## Control of the volume per atom of ZnHgSe2 (P3m1) by strain along [0001] under uniaxial stress

Using VASP with PBEsol, we search for the strain along [0001] under uniaxial stress that brings the volume per atom of ZnHgSe2 (P3m1) to 25.388 Å³ within 0.020 Å³. The accessible settings are restricted to -2, -1, 0, +1 and +2 %.

The run at 0 % returns 25.579 Å³. Because stretching a crystal usually gives it more volume, a value that is too high points to -1 %. It gives 25.486 Å³.

A linear estimate from the last two runs points to about -2.1 %. We run the nearest setting, -2 %, and obtain 25.397 Å³. The target is reached at -2 %, with 25.397 Å³.

The following table collects all runs above, in order of execution.

```
strain (%),volume per atom (Å³)
0,25.579
-1,25.486
-2,25.397
```